The question here is at which share of Co replaced by Ni the lattice parameter c of FeCoSn2 (P6/mmm) reaches 8.783 Å, within 0.004 Å. I answered it with PBE calculations in VASP 6.6.1. Keep in mind that we can run it at 0, 33.3, 66.7 and 100 %, and at no other setting.

The first run was at 33.3 %, with a result of 8.755 Å. That is too low, and from one run alone it isn't clear which way to go, so the second run was at 66.7 %. It gave 8.766 Å.

The direction was right, but the step was too small. The next run, at 100 %, gave 8.782 Å. That meets the target within the tolerance, so there was no need to go further. In all, the search used three runs.